The strain normal to the plane of Sr2InSbN4 (C2/m) depends on the biaxial strain in the (001) plane. Runs with PBE in VASP 6.6.1 are used to find where it comes to -0.569 %, within 0.100 %. Runs can only be done at -1.5, -0.75, +0.75 and +1.5 %. Nothing in between is available.

Starting at +1.5 %, the calculation returns -1.063 %.
We know that a crystal that is stretched in a plane usually gets thinner across it. With the value so far too low, the next setting to try is +0.75 %. It gives -0.550 %.
The target of -0.569 % is met within the tolerance, and the search finishes after two runs.
An exact value of -0.569 % would lie at about +0.778 %, by interpolation between runs.